Searching crystals that contain bismuth for a target formation energy

This search asks which of 11 crystals that contain bismuth has a formation energy of −2.0807 eV/atom to within 0.0900 eV/atom. Candidates are calculated one by one with PBEsol, using GPAW. For guidance, the table below gives the known mean atomic mass of each candidate.

```
candidate   structure  mean atomic mass (u)
Sc2FeBiO6          Cm                  45.1
Pt8Bi2Te       P4/mmm                 191.5
Rb2CuBiF6      P4/mmm                  55.7
AuBiF4           Cmmm                  80.3
BiAsS4         I4_1/a                  68.7
PdBi2            Pnnm                 174.8
InBiF4           Cmmm                  66.6
Au3SnBi2         C2/m                 187.9
Pd3Bi2S2         R-3m                 114.5
Cs2HgBiCl6     P4/mmm                  88.8
BiSb        NiAs type                 165.4
```

Among crystals that contain bismuth, a higher mean atomic mass has in earlier results mostly gone with a higher formation energy, and we use this to pick the next candidate. The search begins with Pt8Bi2Te. Its calculated formation energy is −0.0388 eV/atom. The result is above the target. Next is BiAsS4, with a lower mean atomic mass of 68.7 u, which gives −0.0226 eV/atom. The rule of thumb fails for BiAsS4, whose result lies further from the target. So the mean atomic mass is only part of the story, and we go on. We need a lower value, so we choose Sc2FeBiO6 with its lower mean atomic mass of 45.1 u. It gives −2.2450 eV/atom. Linear estimation from the last two results points to a mean atomic mass of about 46.8 u. Next is Rb2CuBiF6, closest at 55.7 u, giving −2.1674 eV/atom. This crystal meets the target of −2.0807 eV/atom, so the search stops after four runs.